# Progress on finding the strain along [100] under uniaxial stress that gives Al3B5N8 (Cm) the wanted minimum direct gap

Our aim was to locate the strain along [100] under uniaxial stress at which Al3B5N8 (Cm) has a minimum direct gap of 3.72 eV, allowing a deviation of 0.01 eV, and we did this through a series of r2SCAN calculations in GPAW 26.7.0. Only the settings -2, -1, 0, +1 and +2 % were available for runs, and no values between them have been computed.

At 0 %, the first calculation returned 3.87 eV. The result lay too high. To learn which way to move, we ran a second calculation at +1 %, giving 3.89 eV.

Because the last step had led the wrong way, we reversed direction and ran at -1 %, obtaining 3.80 eV. Drawing a straight line through the two most recent results puts the target near -2.8 %. We therefore chose -2 %, which is as close as the settings allow, and found 3.72 eV. That is close enough to the target of 3.72 eV, and no further runs were needed.